## Worked problem: a target formation energy among crystals of space group I4/mmm

Problem: which of 13 crystals of space group I4/mmm has a formation energy of -2.75 eV/atom, within 0.08 eV/atom? The formation energy is calculated with MACE-MPA-0 in MACE, one candidate at a time.

From earlier calculations, the candidates have the mean nearest-neighbour distances shown in the table.

| candidate | mean nearest-neighbour distance (Å) |
|---|---|
| SnPb4Se5 | 3.0734 |
| W2MoSi6 | 2.6118 |
| Nb5SbO6 | 2.1166 |
| Mn2CoNi12Pt | 2.5063 |
| Hf2Ti3N5 | 2.1371 |
| Fe2Au3 | 2.7440 |
| Ta2Te5 | 2.6583 |
| Ti3Nb2N5 | 2.1128 |
| Pb4As | 3.2486 |
| Lu2ZnO4 | 1.9898 |
| HfCo2Si2 | 2.3739 |
| BaRu2Bi2 | 2.8540 |
| InCu2 | 2.6397 |

Earlier results for crystals of space group I4/mmm show that those with a larger mean nearest-neighbour distance mostly have a higher formation energy. This guides the choice of the next candidate.

The first candidate is InCu2, with a formation energy of 0.04 eV/atom.

Too high. Next is Lu2ZnO4, chosen for its smaller mean nearest-neighbour distance of 1.9898 Å, and it gives -2.76 eV/atom.

After two runs, Lu2ZnO4 gives -2.76 eV/atom and so meets the target of -2.75 eV/atom.